Which of 11 crystals of space group Cm that contain boron has a shear modulus of 69.14 GPa, within 3.00 GPa? We calculate the shear modulus with MACE-MPA-0 in MACE, one candidate at a time.

The table lists the volume per atom for each candidate. These values come from earlier calculations.

| candidate | volume per atom (Å³) |
|---|---|
| FePdB | 10.6 |
| B3AsP2 | 12.5 |
| Ga3B3AsN5 | 11.6 |
| FePd3B4 | 10.2 |
| B3AsPN | 10.6 |
| B6PN5 | 6.9 |
| Zn4B3SbO10 | 12.1 |
| ScBAs2 | 17.5 |
| ScBP2 | 15.7 |
| Ge2B12C | 9.4 |
| ScBSb2 | 21.8 |

In crystals of space group Cm that contain boron, volume per atom and shear modulus mostly move in opposite directions: a larger volume per atom goes with a lower shear modulus. Earlier results show this, and we use it here.

We calculate FePd3B4 first. It gives 48.91 GPa. The result is below the target. Next: a crystal with a smaller volume per atom, namely Ge2B12C (9.4 Å³). Result: 69.60 GPa. This crystal meets the target of 69.14 GPa. The search ends after two runs.